# Al2SbAs (P-4m2): finding the strain along [100] under uniaxial stress that gives a chosen minimum direct gap

This section determines the strain along [100] under uniaxial stress at which Al2SbAs (P-4m2) attains a minimum direct gap of 0.49 eV, with a tolerance of 0.01 eV. All runs use rVV10 in VASP. The crystal structures had been relaxed beforehand with a different method, PBEsol. Runs are possible at -3, -2, -1 and 0 % and at no other setting.

A first calculation at 0 % gives 0.68 eV. With the first run at the edge of the range and its value too high, one side of the range is closed. The next run is at -1 %. Its value is 0.63 eV. A linear estimate from the last two runs puts the target near -3.8 %. We run at -3 %, the closest available setting, and obtain 0.49 eV. This lies within the tolerance. The search ends here.